The question was which of 10 crystals that contain bromine had a minimum direct gap of 3.17 eV, within 0.07 eV. The minimum direct gap was calculated with PBE+D3(BJ) in Quantum ESPRESSO 7.5, one candidate at a time.

Values of the formation energy, known for each candidate from earlier work, are given in the table below.

| candidate | structure | formation energy (eV/atom) |
|---|---|---|
| AgSbBr2F2 | Pmn2_1 | −1.278 |
| Zn2BrCl3 | P3m1 | −1.142 |
| GaCuBr4 | C2/m | −0.733 |
| BiBr3 | C2/m | −0.982 |
| ZnSnBr6 | R3 | −0.953 |
| SbBr3 | C2/m | −0.839 |
| ZnCdI2Br2 | Pmm2 | −0.923 |
| LiSbBr2F2 | Pmn2_1 | −1.787 |
| Mg2BrCl3 | P3m1 | −1.938 |
| CdHgI2Br2 | Pmm2 | −0.754 |

In choosing among the candidates, use was made of earlier results for crystals that contain bromine: those with a higher formation energy had mostly shown a smaller minimum direct gap.

The first crystal calculated was SbBr3. Its minimum direct gap came out at 2.19 eV.

Since the result was too low, the search moved to Zn2BrCl3, a crystal with a lower formation energy of −1.142 eV/atom. Its value was 3.21 eV.

The crystal examined last was accordingly the one being looked for.